### Finding a crystal with the wanted effective hole mass among crystals that contain antimony

The aim is to find, among 8 crystals that contain antimony, one whose effective hole mass is 1.683 mₑ to within 0.060 mₑ. Each candidate is calculated in turn with PBE, using VASP. For each candidate, the band gap from earlier calculations is as follows.

| candidate | structure | band gap (eV) |
|---|---|---|
| TaSbO5 | Amm2 | 1.010 |
| Ca4SbPO | I4mm | 1.172 |
| Al4SbAs3 | Amm2 | 0.708 |
| Al4SbAs2P | Pmm2 | 0.753 |
| LuSbO4 | P2_12_12 | 1.489 |
| Ba4NaSb3O | I4/mcm | 0.609 |
| Al6Sb3As2P | Pm | 0.664 |
| Al3Ga2Sb4As | Imm2 | 0.435 |

Among crystals that contain antimony, a larger band gap has mostly gone with a larger effective hole mass in earlier results. We use that to guide the choice.

The search begins with Al6Sb3As2P. Its effective hole mass is 0.301 mₑ. That is too low, so a crystal with a larger band gap is next: Ca4SbPO, whose band gap is 1.172 eV. It gives 0.339 mₑ. Below the target. LuSbO4 has a larger band gap, 1.489 eV, and gives 1.666 mₑ. With that, the crystal we were after is found, after three runs.